For BeSe (zinc blende), we look for the shear strain ε_xy that gives a band gap of 2.54 eV within 0.01 eV. Each run is a calculation with PBE in the unnamed plane-wave code. Only the settings 0, +0.29, +0.57, +0.86, +1.14, +1.43, +1.71 and +2 % can be used in the calculations.

At 0 %, the calculation yields 2.67 eV. An initial value above the target, obtained at the limit of the range, left settings on only one side to try. Next was +0.57 %: 2.63 eV. The value moved toward the target without reaching it. Continuing in the same direction, +1.14 % gives 2.57 eV. According to a straight line through the last two points, the target lies at roughly +1.42 %. At +1.43 %, the nearest available setting, the value is 2.54 eV. This agrees with the target of 2.54 eV within the tolerance, which concludes the search after four runs.